For Cs2TeCl6 (Fm-3m), the pressure required to bring the minimum direct gap to 2.588 eV, within 0.010 eV, was established by a series of LDA calculations with Quantum ESPRESSO 7.5. The structures used here were obtained from a preceding relaxation with PBEsol. Runs can be performed only at the settings 0, 1, 2 and 3 GPa, and no intermediate values are accessible.

A first run at 0 GPa gave 2.733 eV. The first run sat at the edge of the available settings and exceeded the target. The search therefore moved inward to 2 GPa, where the result was 2.584 eV. With this value, the target is reproduced within the tolerance, and the search was terminated. Exactly 2.588 eV would be reached at approximately 1.95 GPa, as estimated by interpolation between the runs.